### A search of crystals that contain nickel for a given density

The task is to find, among 11 crystals that contain nickel, one with a density of 13.6 g/cm³ ± 0.3 g/cm³. Candidates are calculated one after another with PBEsol in VASP. Known values of the mean atomic mass for the candidates are as follows.

```
candidate    structure  mean atomic mass (u)
ScNi         CsCl type                  51.8
MnNi3PdPt3        P4mm                 115.3
Al2Ni2Ag          R-3m                  55.8
FeCoNiPd          P2/m                  70.0
FeNiAgPb          P4mm                 107.4
Hf4Ni4GeSn3      P-43m                 114.8
Ni2PdPt           Pmm2                 104.7
TiNiSiGe        Pmn2_1                  51.8
In2NiSnO6        P-6m2                  50.3
FeCo2NiB4           Pm                  34.5
CoNiB             Ima2                  42.8
```

A guide for the search comes from earlier results for crystals that contain nickel. Within this group, a higher mean atomic mass mostly goes with a higher density.

We start with FeCo2NiB4. Its density comes out as 7.5 g/cm³. The result lies below the target, which points to a higher mean atomic mass. The next candidate is Ni2PdPt, with 104.7 u, and it gives 13.7 g/cm³. The deviation is within the tolerance. The crystal sought has therefore been found after two runs.